### Finding a chosen bulk modulus among crystals of space group P-3m1

Goal: among 14 crystals of space group P-3m1, find one with a bulk modulus of 178 GPa (tolerance 9 GPa). Each candidate is calculated separately in VASP 6.6.1 at the PBEsol level. Listed here: mean nearest-neighbour distance for every candidate, taken from earlier calculations.

| candidate | mean nearest-neighbour distance (Å) |
|---|---|
| BaCa2Sb2 | 3.2115 |
| CdPb2Se3 | 2.9395 |
| YAl2InO6 | 1.9337 |
| Cd2SnS3 | 2.7407 |
| AlGaAg2O4 | 1.9901 |
| Pb3Te2Se | 3.1411 |
| K2BaS2 | 3.0765 |
| RhRu | 2.6114 |
| BaCaLi2As2 | 2.8071 |
| Bi2O3 | 2.3723 |
| Mg3As2 | 2.6654 |
| Y2O3 | 2.2573 |
| Zr2Hf2CN3 | 2.2665 |
| Th2ZrO6 | 2.2742 |

Guide for the choice: in earlier results for crystals of space group P-3m1, a larger mean nearest-neighbour distance mostly comes with a lower bulk modulus.

The first calculation, for BaCa2Sb2, gives 32 GPa. The result lies below the target. The next candidate therefore has a smaller mean nearest-neighbour distance: Mg3As2, at 2.6654 Å, which gives 57 GPa. To bring the value up, Y2O3 is chosen (mean nearest-neighbour distance 2.2573 Å, smaller). Result: 151 GPa. The result is below target. Next comes AlGaAg2O4, whose mean nearest-neighbour distance is smaller at 1.9901 Å, and it gives 163 GPa. To bring the value up, YAl2InO6 is chosen (mean nearest-neighbour distance 1.9337 Å, smaller). Result: 190 GPa. Stopping here. Between 1.9337 Å and 1.9901 Å is where the mean nearest-neighbour distance of the wanted crystal should be, judging by the results and the search rule, yet every remaining candidate falls outside that range. YAl2InO6 came closest, with 190 GPa. The target was 178 GPa.